**Locating the share of Cl replaced by Br at which HfTiCl8 (P2) attains a given mean nearest-neighbour distance**

The aim was to find the share of Cl replaced by Br for which HfTiCl8 (P2) has a mean nearest-neighbour distance of 2.4801 Å, to a tolerance of 0.0080 Å. Calculations were carried out with PBE+D3(BJ) in VASP. Runs are available at 0, 12.5, 62.5, 75 and 100 % and at no other settings.

An initial calculation at 75 % returned 2.4470 Å. With the value too low and only one run available, the direction was uncertain, so a second calculation was carried out at 100 %. It gave 2.4778 Å. The result is within the tolerance, and no further runs were needed. In total the search took two runs.